Biaxial strain in the (100) plane required for a chosen band gap in Ta2Te2O9 (Fdd2)

At what biaxial strain in the (100) plane does the band gap of Ta2Te2O9 (Fdd2) reach 2.965 eV, within 0.010 eV? We answer this with PBEsol calculations in Quantum ESPRESSO. Only 0, +0.5, +1 and +1.5 % can be used as settings for the runs.

At +1 % the result is 2.909 eV. The value is below the target. With only one point the direction is unclear, so a second run at +1.5 % was made, giving 2.970 eV. This is close enough to 2.965 eV, and the search ends after two runs. Between the runs, an exact 2.965 eV corresponds to roughly +1.459 %.